### Search over biaxial strain in the (100) plane for a target density of HfTi7N8 (P2/m)

Runs with PET-OMAD-S in UPET 0.3.1 were carried out on HfTi7N8 (P2/m) to find the biaxial strain in the (100) plane that gives a density of 6.884 g/cm³, within 0.007 g/cm³. Only the settings -1.5, -1, -0.5 and 0 % are available for the runs.

A first run was made at 0 %, giving 6.792 g/cm³.

Because stretching a crystal usually lowers its density, a value that is too low indicates on which side the next setting should lie. The run is therefore made with -1 %. It gives 6.884 g/cm³. The value is accepted, since it falls within the tolerance of the target. The search ends after two runs.